# Matching a required mean nearest-neighbour distance of InAg2AuPd (R3m) through the biaxial strain in the (0001) plane

The aim of this part was to find the biaxial strain in the (0001) plane at which the mean nearest-neighbour distance of InAg2AuPd (R3m) reached 2.810 Å, within 0.001 Å. To answer this, calculations were run with PBEsol in VASP 6.6.1. We were able to run the calculations at -3.6, -2.4, -1.2 and 0 % and at no other settings.

I started at -1.2 %, which gave 2.801 Å.

The value was below the target. Since one run could not show the direction, a second run was made at -2.4 %, which gave 2.810 Å.

As this was close enough to 2.810 Å, the search was finished.